Among 15 crystals of 5 elements, one with a volume per atom of 12.87 Å³ within 0.70 Å³ is searched for. Each candidate is calculated in turn with PBEsol using GPAW. The following table gives the mean atomic mass of each candidate, known in advance.

```
candidate	mean atomic mass (u)
Mg2ZnCdSeS3 (Cm)	50
SiGe2PbN4O2 (P1)	47
SrCaScReO6 (R-3m)	45
Mg4Zn2CoNiF16 (P-1)	27
Ti4PdPt3Si2Sn2 (Cmm2)	98
BaSrTiPbO6 (Cm)	58
BaSr2PbHF7 (Pm)	54
Mg2Cd6Te3Se4S (Cm)	91
Si4GeSn2PbC4 (Cm)	56
AlGa3Te2Se2S2 (P1)	71
KCdCO3F (P-6m2)	33
HfTiTa4Nb4C10 (P2/m)	72
CsRbSnIBr5 (Imm2)	96
Ti2CoNiPd2Si2 (Pm)	60
MnCrFe8Si2B4 (I4/m)	41
```

Earlier results for crystals of 5 elements show that those with a higher mean atomic mass mostly have a larger volume per atom. This is used to guide the choice of candidates.

A volume per atom of 17.15 Å³ is obtained for BaSr2PbHF7, the first candidate.

The result is too high. MnCrFe8Si2B4, whose mean atomic mass is lower at 41 u, follows and gives 9.54 Å³.

From a straight line through the two latest results, a mean atomic mass of about 47 u is expected. Of the remaining crystals, SiGe2PbN4O2 (47 u) is nearest, giving 14.67 Å³.

The linear estimate based on the last two results is a mean atomic mass of 45 u. SrCaScReO6, with 45 u, is the closest candidate left, and 12.46 Å³ is obtained.

With four runs made in total, this crystal is identified as the one sought.